## Finding the biaxial strain in the (0001) plane that gives CoAsO3 (R3c) the wanted volume per atom

We want to find the biaxial strain in the (0001) plane at which CoAsO3 (R3c) has a volume per atom of 10.60 Å³, give or take 0.02 Å³. To find it, we run PBEsol in VASP. The set of possible runs is limited to 0, +1, +2 and +3 %.

Starting at 0 %, the result is 10.35 Å³. The value so far is too low. We know that stretching a crystal usually gives it more volume, so the next setting should lie on the side that corrects this. That points to +1 %, which gives 10.47 Å³. A linear estimate from the last two points puts the target near +2.1 %. So we go to +2 %, the closest available setting, and get 10.60 Å³. That meets the target of 10.60 Å³ within the tolerance. The search took three runs in total.

Putting it all together, this table shows each run in the sequence we did them.

```
strain (%),volume per atom (Å³)
0,10.35
1,10.47
2,10.60
```